# Biaxial strain in the (110) plane needed for a given minimum direct gap of SiO2 (I-42d)

The question is at which biaxial strain in the (110) plane the minimum direct gap of SiO2 (I-42d) reaches 10.13 eV, within 0.02 eV. Calculations with evGW@r2SCAN in VASP answer it. The crystal structures were relaxed with HSE06 before these calculations. Runs are available only at 0, +1.5, +3 and +4.5 %.

The first setting is +1.5 %. It gives 10.02 eV. This is below the target. A second run at +4.5 % is needed to see the trend. It gives 9.69 eV.

A linear estimate from the last two runs puts the target near +0.5 %. The closest setting is 0 %, which gives 10.14 eV. This is within the tolerance of the target, so the search stops.